Using PBEsol in VASP, we looked for the biaxial strain in the (010) plane at which the mean nearest-neighbour distance of Si3Ge (Pmn2_1) equals 2.355 Å to within 0.003 Å. The calculations can only be carried out at -1.5, 0, +1.5 and +3 %, so the answer has to come from among these settings.

At -1.5 %, the first calculation yields 2.345 Å. Our current value is too low. Physics points the way here: stretching a crystal usually moves its atoms apart. Following that, we moved to 0 % and obtained 2.361 Å. Between the neighbouring settings -1.5 % and 0 % the result passes the target of 2.355 Å, yet neither of them lands within the tolerance. The closest we can get is 0 %, which gives 2.361 Å. A linear estimate between the two places the target at about -0.6 %.